The task is to find a crystal with an ionisation energy of 5.834 eV among 12 films with (010) faces. A result within 0.090 eV counts. We run PBE+D3 in VASP, one candidate at a time. The structures used here were not relaxed with the same method. They had been relaxed with PBE first.

From earlier calculations, we have the following values of band gap.

| candidate | crystal structure | film | band gap (eV) |
|---|---|---|---|
| SiGeN2O(010) | Cm | 6.0 Å | 1.786 |
| LiInSe2(010) | Pna2_1 | 12.8 Å | 1.793 |
| BaPSe3(010) | P2_1/c | 8.1 Å | 0.150 |
| AlGaInAs3(010) | – | 10 Å, As at the surface | 0.802 |
| Al5Ga5In5As9P6(010) | – | 10 Å, P at the surface | 0.827 |
| Al5Ga5In5Sb6As9(010) | – | 10 Å, Sb at the surface | 0.274 |
| AlGaIn3As3N2(010) | Cm | 7.8 Å | 0.718 |
| Si4GeC3(010) | Cm | 8.1 Å | 0.537 |
| Si2GeN4(010) | P2_1/m | 7.5 Å | 0.896 |
| GeSnO4(010) | Cmmm | 13.3 Å | 0.831 |
| Mg2ZnCdO4(010) | Amm2 | 16.0 Å | 0.969 |
| Cd2SnO4(010) | Pbam | 15.2 Å | 0.489 |

We can use a trend seen in films with (010) faces. Those with a larger band gap mostly have a higher ionisation energy. Our first calculation is for Al5Ga5In5As9P6(010). It gives 5.097 eV. To bring the value up, the next candidate has a larger band gap: Si2GeN4(010) (0.896 eV). The result is 5.840 eV. This crystal is the one we were looking for.